The question is at which biaxial strain in the (0001) plane the mean nearest-neighbour distance of Mg3ZnO4 (R-3m) reaches 2.0786 Å, within 0.0010 Å. Calculations with SevenNet-0+D3(BJ) in SevenNet answer it. Runs are possible only at the following settings: -3, -2, -1 and 0 %.

At −2 %, the first run gives 2.0877 Å. Status: the value is too high. Known relation: stretching a crystal usually moves its atoms apart. Next setting: −3 %. Result: 2.0784 Å. The target of 2.0786 Å is met within the tolerance. The search stops here.